# Screening crystals that contain aluminium for a given band gap

The aim is to find which of 11 crystals that contain aluminium has a band gap of 0.89 eV, to within 0.10 eV. The band gap is calculated for one candidate at a time with LDA in SIESTA. Structural relaxation was carried out separately, with PBEsol, before the present calculations were run. The table below lists the known mean atomic mass of each candidate.

| candidate | structure | mean atomic mass (u) |
|---|---|---|
| AlIn2N3 | C2/c | 49.8 |
| Al2NiRu | P4/mmm | 53.4 |
| AlGa2In2P5 | R3m | 55.1 |
| Sc2AlGa3PN5 | P3 | 35.6 |
| Al3InN4 | R-3m | 31.5 |
| SrTiAl2O6 | R32 | 28.5 |
| GaAl3N4 | R-3m | 25.8 |
| ZrAlCu2 | Heusler | 61.3 |
| Sc4AlInN6 | Pm | 33.8 |
| AlIn2N3 | R3 | 49.8 |
| AlInSn2O6 | R3 | 47.5 |

For crystals that contain aluminium, previous results indicate that the band gap is mostly smaller where the mean atomic mass is higher, and the search makes use of this.

1. A first calculation, for Al2NiRu, returns 0.00 eV.
2. Since the result is below the target, Sc2AlGa3PN5 is chosen next for its lower mean atomic mass of 35.6 u. Its result is 2.23 eV.
3. A straight line through the two most recent results gives an estimated mean atomic mass of 46.3 u for the target. AlInSn2O6, whose mean atomic mass of 47.5 u is the nearest available, gives 1.08 eV.
4. With the value above the target, a candidate with a higher mean atomic mass is needed, and AlIn2N3 (C2/c) (49.8 u) gives 0.91 eV.

This meets the target of 0.89 eV to within tolerance, and the search among the crystals ends.